Among 12 films that contain aluminium, one with an ionisation energy of 5.05 eV, within 0.08 eV, is sought. Candidates are calculated one at a time with WC in GPAW. Structural relaxation had been carried out separately, with PBE. The band gap of each candidate, known from earlier calculations, is listed below.

| candidate | crystal structure | film | band gap (eV) |
|---|---|---|---|
| AlInBiSb(11-20) | R3m | 9.2 Å | 0.635 |
| Al3AsP2(100) | Imm2 | 11.8 Å | 1.110 |
| AlGaInP3(11-20) | P3m1 | 8.0 Å | 1.363 |
| Al6As5P(10-10) | P31m | 12.0 Å | 1.564 |
| AlGaO3(100) | C2/m | 17.7 Å | 2.855 |
| AlGaSbP(11-20) | R3m | 8.3 Å | 0.954 |
| Al2InSb2As(11-20) | P3m1 | 6.6 Å | 0.249 |
| GaAlN2(11-20) | R3m | 7.9 Å | 1.816 |
| AlGaPN(11-20) | R3m | 7.1 Å | 0.931 |
| TaAlO4(001) | C2/m | 18.6 Å | 3.770 |
| LiAlO2(001) | P4_12_12 | 7.9 Å | 3.733 |
| NbAlO4(001) | C2/m | 18.7 Å | 2.986 |

For films that contain aluminium, earlier results show that a larger band gap mostly goes with a higher ionisation energy, and this guides the choice.

The search starts with AlGaPN(11-20), which gives 5.43 eV. Since the result is too high, Al2InSb2As(11-20) is taken next, with its smaller band gap of 0.249 eV. It gives 4.99 eV. This is the crystal in question, and no further candidates need be examined.